Which of 8 films that contain bromine has an electron affinity of 1.26 eV, within 0.10 eV? The electron affinity is calculated with PBE in VASP 6.6.1, one candidate at a time. The structures were not relaxed with the method used here but were obtained earlier with PBEsol. The table below gives the band gap of every candidate, taken from earlier calculations.

| candidate | crystal structure | film | band gap (eV) |
|---|---|---|---|
| Hg2PBr(11-20) | R3m | 8.6 Å | 1.2 |
| LiAg2Br3(100) | Cmmm | 8.4 Å | 1.0 |
| Cs2BrCl(11-20) | R-3m | 10.0 Å | 4.0 |
| Cs2NaBr3(11-20) | P-3m1 | 9.5 Å | 3.9 |
| CsBr(110) | CsCl type | 12.0 Å | 4.0 |
| PbBr2(100) | rutile | 17.6 Å | 2.6 |
| BaBiBrO2(100) | I4mm | 6.1 Å | 1.6 |
| NaAgBrCl(11-20) | R3m | 8.1 Å | 2.4 |

For films that contain bromine, earlier results suggest that a larger band gap usually comes with a smaller electron affinity, so the choice follows that trend. The calculation for PbBr2(100), the first candidate, gives an electron affinity of 3.94 eV. The last value is too high. Choosing a larger band gap leads to CsBr(110), with a band gap of 4.0 eV, which gives 1.21 eV. The search ends here after two runs: this crystal meets the target.